We sought which of 12 crystals of space group P1 has a density of 6.943 g/cm³, within 0.300 g/cm³, calculating the density one candidate at a time with PBE in the unnamed plane-wave code. The mean atomic mass of each candidate, which was already known, is listed in the following table.

```
candidate        mean atomic mass (u)
Bi                              209.0
Be2SeO4                          23.0
CoSi                             43.5
AlInTl2B4Sb4P4                   75.3
Zn5Be2CdHg4Te12                 116.3
Al8N7                            20.9
Bi2Te2O3                        103.0
TiC                              29.9
Sc2NbV6Al3N12                    30.7
InSb                            118.3
Ag5Au2Pt3                       151.9
S                                32.1
```

Among crystals of space group P1, a higher mean atomic mass has mostly gone with a higher density in earlier results, and the choice of candidates is guided by this. The first candidate is AlInTl2B4Sb4P4, with a calculated density of 5.360 g/cm³. The value lies below the target, and the next candidate, Bi2Te2O3, has a higher mean atomic mass of 103.0 u. It yields 6.608 g/cm³. On a linear estimate from the two most recent results, the target corresponds to a mean atomic mass near 110.4 u. The closest remaining candidate is Zn5Be2CdHg4Te12, at 116.3 u. Its result is 6.252 g/cm³. For Zn5Be2CdHg4Te12, the result moved away from the target rather than toward it, indicating that more than the mean atomic mass is at play. Being too low, this led us to a candidate with a higher mean atomic mass, namely InSb (118.3 u), for which the calculation gives 6.837 g/cm³. The search therefore ends with this crystal, which is the one that was sought.